### Which biaxial strain in the (0001) plane gives ZnNiSe2 (R-3m) the wanted mean nearest-neighbour distance

Using the unnamed code with r2SCAN, we vary the biaxial strain in the (0001) plane for ZnNiSe2 (R-3m) until its mean nearest-neighbour distance comes to 2.5246 Å, within 0.0020 Å. We can run the calculation at -2.4, -1.6, -0.8 and 0 %, but not at any other setting.

The first run, at -2.4 %, gives 2.5067 Å. The current result is too low, and stretching a crystal usually moves its atoms apart. The search accordingly continues with -1.6 % and obtains 2.5140 Å. Drawing a straight line through the last two points gives about -0.44 %. The nearest setting we can use, -0.8 %, yields 2.5215 Å. Since the last step fell short, we go on to 0 %, which returns 2.5294 Å. No setting meets the tolerance. The target of 2.5246 Å lies between the results for -0.8 % and 0 %, which are neighbouring settings, but neither is close enough. The nearer one is -0.8 %, with 2.5215 Å. A straight line between the two results reaches the target at about -0.49 %.